Which of these 14 crystals of space group P6_3mc has a density of 4.33 g/cm³, within 0.20 g/cm³? I calculate the density one candidate at a time, with MACE-MPA-0+D3(BJ) in MACE 0.3.16. The mean atomic mass of each candidate is already known:

| candidate | mean atomic mass (u) |
|---|---|
| SnC | 65.4 |
| Zn2CdSe3 | 80.0 |
| Hg3AsSe4I | 124.4 |
| ZnHgS2 | 82.5 |
| MgS | 28.2 |
| MgSe | 51.6 |
| TiSiC2 | 25.0 |
| ZnSe | 72.2 |
| WTeS | 114.5 |
| HfSeS | 96.5 |
| TiSiO4 | 23.3 |
| MoSeS | 69.0 |
| In2TeSe | 109.1 |
| Ga2SeS | 62.6 |

Among crystals of space group P6_3mc, a higher mean atomic mass has mostly gone with a higher density in earlier results. This guides my choice.

I begin with WTeS and get a density of 8.99 g/cm³. That is above the target. Next is MgS, with a lower mean atomic mass of 28.2 u. Result: 2.09 g/cm³. The last two results, joined by a straight line, point to a mean atomic mass of about 56.2 u. I pick MgSe, at 51.6 u, and get 3.29 g/cm³. Linear estimate: the target lies near a mean atomic mass of 71.9 u. The closest remaining candidate is ZnSe (72.2 u), which gives 5.24 g/cm³. A linear estimate gives a mean atomic mass of about 62.6 u. Among the remaining candidates, Ga2SeS is closest with 62.6 u. It gives 4.40 g/cm³. That matches 4.33 g/cm³, so the search ends here.